Aim: find the biaxial strain in the (0001) plane at which ScAlN2 (R-3m) has a minimum direct gap of 1.48 eV, within 0.01 eV, using PBE in SIESTA. The only available settings are -1, 0, +1 and +2 %.

The search starts at 0 %, which gives 1.57 eV. That is too high, and one run does not show which way to go, so a second run follows at +1 %: 1.65 eV. From the last two runs, a straight line points to about −1.1 %. Running at the nearest setting, −1 %, gives 1.48 eV. That is close enough to the target of 1.48 eV, and the search stops after three runs.